## Biaxial strain in the (100) plane needed for a chosen strain normal to the plane in Sr2ZrNbO6 (I4/m)

Which biaxial strain in the (100) plane brings the strain normal to the plane of Sr2ZrNbO6 (I4/m) to -1.4 %? We accept results within 0.3 %. Each run is done with the chgnet package at the CHGNet 0.3.0 level. The list of possible settings is fixed: -2.4, -1.2, +1.2 and +2.4 %. Runs at other settings are not possible.

At -1.2 %, the first calculation gives 1.4 %.

So far the result is too high. From physics, a crystal that is stretched in a plane usually gets thinner across it. The next setting is chosen on the side this points to. +2.4 % gives -2.4 %.

The last two runs suggest, by a straight line, a setting of about +1.5 %. The closest we can use is +1.2 %. It gives -1.2 %.

The result falls within the tolerance. The search is done, with three runs in total.